## Finding the biaxial strain in the (0001) plane that gives GaPO4 (P3_121) a chosen band gap

The question is which biaxial strain in the (0001) plane gives GaPO4 (P3_121) a band gap of 4.86 eV, with a tolerance of 0.01 eV. Runs with PBE+D3 in SIESTA settle it. Before these calculations, we relax the crystal structures with LDA. The setting must come from the list 0, +1.2, +2.4 and +3.6 %, as these are the only values at which a run is possible.

We begin at 0 % and obtain 4.89 eV. With the first run at the outermost setting and its value too high, all remaining settings lie on a single side. The calculation therefore continues with +2.4 %, which yields 4.81 eV.

The last two runs, joined by a straight line, point to roughly +0.9 %. We choose +1.2 %, the nearest available setting, and find 4.86 eV. Here the result reaches the target of 4.86 eV within the tolerance, and the search ends.